We want the biaxial strain in the (110) plane at which SrNbO3 (cubic perovskite) has a strain normal to the plane of -1.08 %. A tolerance of 0.10 % is allowed. The runs use PET-OMat-S in UPET 0.3.1. The setting is limited to a fixed set. It can take -1.5, -0.75, +0.75 and +1.5 %, and nothing in between.

Starting at -0.75 % gives 0.72 %.

The value so far is too high. Since a crystal that is stretched in a plane usually gets thinner across it, the next setting is +1.5 %. It gives -1.42 %.

The runs at -0.75 % and +1.5 % lie on opposite sides of the target. A setting between them, +0.75 %, gives -0.73 %.

We stop here with no setting found. The results for +0.75 % and +1.5 % lie on either side of -1.08 %, and no setting lies between them. Both miss the tolerance. The closest result is -1.42 %, from +1.5 %. The target would be reached at about +1.13 % on a straight line.